## Finding the strain along [1-100] under uniaxial stress at which Zr3Al3C5 (P6_3/mmc) reaches a target mean nearest-neighbour distance

We want to know at which strain along [1-100] under uniaxial stress the mean nearest-neighbour distance of Zr3Al3C5 (P6_3/mmc) comes to 2.1414 Å, allowing 0.0006 Å either way. PET-OMat-S calculations in UPET will tell us. The available runs cover -1.5, -1, -0.5 and 0 %, and no other settings.

The first run, at 0 %, gives 2.1495 Å.

So far the value is too high. Since stretching a crystal usually moves its atoms apart, the next run uses −0.5 %, which gives 2.1455 Å.

Fitting a straight line through the last two runs gives about −1.01 % for the target. The next run is therefore at −1 %, the nearest available setting, and gives 2.1415 Å.

This is within the tolerance, so the search ends here.